I have 13 crystals that contain nickel to choose from and want one with a Debye temperature of 288 K, within 10 K. The Debye temperature is calculated with PET-OMat-S in UPET 0.3.1, candidate by candidate. The following table lists the volume per atom for every candidate, as known from earlier calculations.

| candidate | volume per atom (Å³) |
|---|---|
| YNiIr (Imma) | 16.698 |
| NiPdTeSe (P3m1) | 18.711 |
| TaNi2Si (P4mm) | 12.836 |
| NiIrGe2 (Pmn2_1) | 15.038 |
| Ni2AuPtSi2 (P3m1) | 14.241 |
| FeNi4Pd2Pt (P4mm) | 12.760 |
| In2NiAg (Heusler) | 18.095 |
| MnNi6Pt5 (P4/mmm) | 13.123 |
| Al5CoNiPt2Ru (Amm2) | 13.344 |
| MnFeCo3Ni3 (P-4m2) | 11.102 |
| CoNiPt2 (R-3m) | 13.513 |
| Fe3NiB2 (Fmm2) | 8.995 |
| Ni7PtSi3Ge (Pm) | 11.781 |

Within crystals that contain nickel, the earlier data show that a larger volume per atom usually means a lower Debye temperature. This guides which crystal I look at next.

For MnFeCo3Ni3, the first crystal I calculate, the result is 456 K.

Since the value is too high, I choose a crystal with a larger volume per atom, namely NiIrGe2 at 15.038 Å³. Its result is 324 K.

A linear estimate based on the last two results points to a volume per atom of about 16.111 Å³. With 16.698 Å³, YNiIr is the closest candidate left. It gives 305 K.

A straight line through the last two results puts the target at a volume per atom of about 18.183 Å³. Of the crystals left, In2NiAg comes nearest, with 18.095 Å³, and it gives 168 K.

After four runs, I end the search here. Going by the results so far and the rule I used to choose candidates, the crystal I am looking for should have a volume per atom between 16.698 Å³ and 18.095 Å³. None of the crystals I have not yet tried falls in that range. The closest I came was YNiIr, with 305 K.